Using HSE06 in VASP, we went through 12 films with (010) faces one candidate at a time, looking for one with an ionisation energy of 5.39 eV, within 0.10 eV. Before the calculations reported here, each structure was relaxed with PBEsol.

The band gap of each candidate is known from earlier calculations and is listed below.

| candidate | crystal structure | film | band gap (eV) |
|---|---|---|---|
| Ge3Te2S(010) | Cm | 6.1 Å | 0.81 |
| TaNbAs2(010) | Imm2 | 3.4 Å | 0.30 |
| AlIn4Sb3As2(010) | Cm | 4.5 Å | 1.95 |
| CuAgS(010) | Cmcm | 13.5 Å | 1.14 |
| Cu2SnS3(010) | Cc | 17.1 Å | 0.89 |
| Cd2BiAs(010) | – | 8 Å, Bi at the surface | 0.71 |
| AlInO3(010) | Cc | 12.1 Å | 3.72 |
| CaAgSb(010) | Pnma | 4.6 Å | 1.00 |
| CdGeSnO4(010) | – | 10 Å, Ge at the surface | 2.49 |
| Ag2GeS3(010) | Cmc2_1 | 10.4 Å | 2.05 |
| Ge2BiSbTe5(010) | Cm | 6.1 Å | 0.89 |
| Pb3TeSe2(010) | P2_1/m | 4.4 Å | 1.94 |

Earlier results for films with (010) faces show that those with a larger band gap mostly have a higher ionisation energy, and we use this to guide the choice among them.

1. First in line is Cd2BiAs(010). Its ionisation energy is 4.32 eV.
2. Being below the target, this calls for a candidate with a larger band gap. Pb3TeSe2(010), at 1.94 eV, gives 5.16 eV.
3. Following a straight line through the previous two results, the target lies at a band gap of about 2.28 eV. We therefore take CdGeSnO4(010), whose band gap of 2.49 eV is closest among the rest, and obtain 6.71 eV.
4. Drawing a straight line through the last two points, we expect the target at a band gap of roughly 2.02 eV. Ag2GeS3(010), at 2.05 eV, is the nearest of those remaining and gives 6.26 eV.
5. Being above the target, this calls for a candidate with a smaller band gap. AlIn4Sb3As2(010), at 1.95 eV, gives 5.38 eV.

The result falls within the tolerance, so this is the crystal the search was after.